We want to find the biaxial strain in the (0001) plane at which In2SeS (P-6m2) has a minimum direct gap of 0.585 eV, give or take 0.030 eV. To get there we run r2SCAN+D4 calculations in VASP 6.6.1. One thing to keep in mind is that the structures were relaxed with PBE+D3(BJ) before these calculations were done. The list of possible settings is short: 0, +1, +2 and +3 %. Nothing outside that list can be run.

We begin at 0 %, which gives 0.957 eV.

Starting at the edge of the available settings gave a value above what we want. Nothing lies past that edge, so the search can only continue inward, with +2 %. That run gives 0.595 eV. That is within the tolerance, and the search stops after two runs.